The objective is to find, among 10 crystals that contain gallium, a crystal whose minimum direct gap is 0.415 eV within 0.050 eV. Each candidate is calculated separately with PBE+D3 in GPAW. Values of the mean nearest-neighbour distance from earlier calculations are available for all candidates and are tabulated below.

| candidate | structure | mean nearest-neighbour distance (Å) |
|---|---|---|
| GaSe | R3m | 2.471 |
| Ga3As2P | Imm2 | 2.420 |
| Ga3InTe4 | P3m1 | 2.633 |
| GaS | P6_3/mmc | 2.360 |
| Ga4SbAs2P | I-42m | 2.452 |
| Ga2SeS | P3m1 | 2.423 |
| AlGa2InAs4 | P-4m2 | 2.502 |
| GaN | wurtzite | 1.980 |
| GaTe | P6_3mc | 2.569 |
| GaP | zinc blende | 2.387 |

Among crystals that contain gallium, a larger mean nearest-neighbour distance has in earlier results mostly gone with a smaller minimum direct gap. The choice of candidates is guided accordingly.

1. For Ga3InTe4, the first candidate, the calculated minimum direct gap is 0.241 eV.
2. With the result too low, a candidate with a smaller mean nearest-neighbour distance is selected, namely GaTe at 2.569 Å. It yields 0.443 eV.

This is the crystal in question, and no further candidates are examined.